We search for the biaxial strain in the (0001) plane at which the density of InSb (wurtzite) reaches 5.51 g/cm³ within 0.01 g/cm³, using PBE calculations in GPAW 26.7.0. The available settings are limited to -1.6, -0.8, 0, +0.8 and +1.6 %.

Our starting point is 0 %, with a result of 5.44 g/cm³.

The current value is too low. Since stretching a crystal usually lowers its density, the next run uses −0.8 % and gives 5.51 g/cm³. The search therefore ends after two runs, since the result falls within the tolerance.